Looking for the pressure that gives La2ScAlO6 (P4/mmm) a volume per atom of 11.556 Å³ (within 0.010 Å³). Using LDA in VASP 6.6.1. Settings are limited to 0, 1.5, 3 and 4.5 GPa. Other values cannot be run.

Started at 3 GPa. Result: 11.472 Å³. Value too low at this point. Pressure lowers the volume per atom, so we try 1.5 GPa next. The run gives 11.554 Å³. The result is within the tolerance. The search is finished after two runs.